The target is a shear modulus of 48 GPa, within 3 GPa. There are 12 crystals of three elements to choose from. Candidates are calculated one by one, using SevenNet-0 in SevenNet.

The mean nearest-neighbour distance of every candidate is known from earlier calculations. Here they are.

| candidate | mean nearest-neighbour distance (Å) |
|---|---|
| NiPt3Si4 (P2_1/m) | 2.390 |
| TiNbC2 (P4/mmm) | 2.210 |
| BaPbO3 (cubic perovskite) | 2.360 |
| Ti2CrN3 (Immm) | 2.083 |
| Zr3HfO8 (R-3m) | 2.212 |
| TiPtGe (half-Heusler) | 2.594 |
| Na3InO2 (Pmmm) | 2.290 |
| SrCa4O5 (C2/m) | 2.394 |
| Zr3GeO8 (Pmmm) | 2.046 |
| NiCuRu (P3m1) | 2.510 |
| Os2Sb2O7 (Fd-3m) | 2.067 |
| ZrSiC2 (Cm) | 1.992 |

Earlier results cover crystals of three elements. In them, the shear modulus is mostly lower where the mean nearest-neighbour distance is larger. This helps decide which candidate to try.

1. Start with TiPtGe. The calculation gives 22 GPa.
2. Too low. The next candidate needs a smaller mean nearest-neighbour distance. That is SrCa4O5, at 2.394 Å. Its result is 64 GPa.
3. The last two results define a straight line. That line meets the target at a mean nearest-neighbour distance near 2.470 Å. So NiCuRu is next, at 2.510 Å. It yields 48 GPa.

That is close enough to 48 GPa. So this crystal is the answer. It took three runs.